### Finding the pressure that gives Cu5AuSn6 (P-3m1) the wanted volume per atom

I am looking for the pressure at which the volume per atom of Cu5AuSn6 (P-3m1) comes to 19.28 Å³ (within 0.07 Å³), using r2SCAN in VASP. I have set up calculations at 0, 2, 4 and 8 GPa only. Settings between these values are not possible.

My first calculation was at 8 GPa. The result is 17.94 Å³. The value so far was too low. Since pressure lowers the volume per atom, I moved to 2 GPa, on the side this points to, and obtained 18.92 Å³. The linear estimate from the last two runs is about -0.2 GPa. At 0 GPa, the nearest setting I can use, the result is 19.33 Å³. That is close enough to the target of 19.28 Å³, and the search ends here.